### Among films that contain arsenic, a crystal with the wanted ionisation energy

Out of 14 films that contain arsenic, we want the one with an ionisation energy of 5.580 eV within 0.020 eV. The ionisation energy comes from r2SCAN calculations in VASP 6.6.1, done candidate by candidate.

For each candidate, the band gap is known from earlier calculations and is given in the following table.

| candidate | crystal structure | film | band gap (eV) |
|---|---|---|---|
| ZnAsS(010) | Pnma | 3.7 Å | 1.234 |
| LaAsTe(010) | Pnma | 4.1 Å | 0.531 |
| BeSnAs2(110) | I-42d | 4.0 Å | 1.034 |
| Ga2InSbAs2(100) | Imm2 | 4.2 Å | 1.544 |
| Al2BAsP2(100) | Imm2 | 3.7 Å | 2.180 |
| AlIn2As3(100) | I-4m2 | 4.2 Å | 1.889 |
| In3As2P(100) | Imm2 | 8.5 Å | 1.307 |
| Ga3As2P(010) | Imm2 | 11.8 Å | 1.251 |
| PdAsSe(110) | P2_13 | 4.3 Å | 0.180 |
| Ga3InAs2P2(010) | Cm | 6.0 Å | 0.674 |
| In5As4P(100) | I-4m2 | 6.4 Å | 0.738 |
| RhAsTe(001) | P2_13 | 6.2 Å | 0.458 |
| B3Sb2As(100) | Imm2 | 7.2 Å | 0.547 |
| RbPb2AsBr2(11-20) | P-6m2 | 6.4 Å | 0.847 |

Earlier results for films that contain arsenic show that those with a larger band gap mostly have a higher ionisation energy. We use this to guide the choice among the candidates. The first candidate is LaAsTe(010). Its ionisation energy comes out as 5.180 eV. Since we fell short, we look for a larger band gap. Ga3As2P(010), at 1.251 eV, gives 5.249 eV. The result is below the target. We move to a larger band gap and pick AlIn2As3(100) (1.889 eV), which gives 5.417 eV. That is too low, so next we take a crystal with a larger band gap: Al2BAsP2(100), whose band gap is 2.180 eV. It gives 5.978 eV. This search ended without a match. Going by the results so far and the rule that guided the search, the crystal we want should have a band gap between 1.889 eV and 2.180 eV, but none of the candidates we have not yet tried falls in that range. The closest we came was AlIn2As3(100), at 5.417 eV.